The task was to set the biaxial strain in its plane so that PtSeS (single layer) had a film height of 2.588 Å, within 0.010 Å. Calculations with PBEsol in VASP answered it. We could run the calculations at 0, +1.2, +2.4 and +4.8 % and at no other settings.

At 0 %, the first run gave 2.699 Å.

The first run had used the setting at one end of the range. Its result was too high. Only settings on one side were left. The next was +1.2 %. It gave 2.645 Å.

We drew a straight line through the last two results. It hit the target near +2.5 %. We ran the closest setting, +2.4 %, and got 2.593 Å.

This was within the tolerance. The search stopped.